# Finding the right density among crystals of space group P4/mmm

Here we search 10 crystals of space group P4/mmm for a density of 12.963 g/cm³. The tolerance is 0.300 g/cm³. We calculate one candidate after the other with LDA in GPAW.

We do not need to calculate the mean atomic mass. It is known for all candidates:

| candidate | mean atomic mass (u) |
|---|---|
| BaCaSn2O6 | 51.1 |
| NbRu | 97.0 |
| LiGaO2 | 27.2 |
| VInPb2O6 | 67.6 |
| Al2TeS | 53.4 |
| AlPt | 111.0 |
| Hf2Co4SiGe | 86.7 |
| BaZr2PbO6 | 62.3 |
| MnNi6Sn | 65.7 |
| TiZnIr2 | 124.4 |

Earlier results give us a rule of thumb for crystals of space group P4/mmm. When the mean atomic mass is higher, the density is mostly higher too. This guides which candidate we try.

We begin with TiZnIr2 and get 15.272 g/cm³.

The result is too high. We move to a lower mean atomic mass and take AlPt (111.0 u). It gives 13.115 g/cm³.

This is the crystal we were looking for.